## Picking a crystal with a given mean nearest-neighbour distance from crystals with the wurtzite structure

Which of these 8 crystals with the wurtzite structure reaches a mean nearest-neighbour distance of 1.91 Å (within 0.03 Å)? We check one candidate after another with PBE+rVV10L calculations in VASP. Here are the candidates with their known mean atomic mass:

| candidate | mean atomic mass (u) |
|---|---|
| CdSe | 96 |
| BP | 21 |
| SiC | 20 |
| CdS | 72 |
| SnC | 65 |
| CdTe | 120 |
| GaN | 42 |
| InP | 73 |

Among crystals with the wurtzite structure, a higher mean atomic mass has mostly gone together with a larger mean nearest-neighbour distance in earlier results, which helps guide the choice here.

1. First up is CdS, with a mean nearest-neighbour distance of 2.55 Å.
2. That is too high, so we pick a crystal with a lower mean atomic mass next: SiC, whose mean atomic mass is 20 u. It gives 1.89 Å.

This is close enough to the target of 1.91 Å, so the search ends with this crystal after two runs.